At which strain along [010] under uniaxial stress does the mean nearest-neighbour distance of Ba2TiOF6 (Cc) reach 2.1519 Å within 0.0008 Å? Determined by calculations with PBEsol in Quantum ESPRESSO. Runs are possible only at -3, -1.5, 0, +1.5 and +3 %.

Run 1 at 0 %: 2.1565 Å. It is known that stretching a crystal usually moves its atoms apart. With the value too high, this favours −3 %, which gives 2.1476 Å. A straight line through the last two runs reaches the target at about −1.6 %. The nearest available setting, −1.5 %, gives 2.1521 Å. The search is complete after three runs, as this result lies within tolerance.